## Finding the strain along [110] under uniaxial stress for a target volume per atom in W (bcc)

At which strain along [110] under uniaxial stress does the volume per atom of W (bcc) reach 15.393 Å³, within 0.006 Å³? We answer this with LDA calculations in VASP 6.6.1. Runs are restricted to -1.5, -1, -0.5 and 0 %, and no other settings can be requested.

At 0 %, the calculation gives 15.409 Å³. The value so far is too high. Since stretching a crystal usually gives it more volume, the next setting is -0.5 %, which gives 15.379 Å³. Neither -0.5 % nor 0 % gives a result within the tolerance, although the target 15.393 Å³ lies between them and no setting lies in between. Of the two, -0.5 % is closer, with 15.379 Å³. A linear estimate places the target at about -0.27 %.